**Control of the density of TiMoN2 (Imm2) by biaxial strain in the (001) plane**

At which biaxial strain in the (001) plane does the density of TiMoN2 (Imm2) reach 7.450 g/cm³, within 0.020 g/cm³? We answer this with PBE calculations in VASP 6.6.1. Calculations are available only at -2.4, -1.6, -0.8 and 0 %.

A first calculation at 0 % yields 7.216 g/cm³.

The current value is too low, and stretching a crystal usually lowers its density. The search therefore moves to −1.6 %, with 7.395 g/cm³.

Linear estimation puts the target at about −2.09 %. The nearest setting available is −2.4 %, giving 7.487 g/cm³.

Settings −2.4 % and −1.6 % are neighbours whose results enclose the target of 7.450 g/cm³. Neither is within tolerance, so no setting qualifies. The closest result, 7.487 g/cm³, comes from −2.4 %. A linear estimate places the target at about −2.08 %.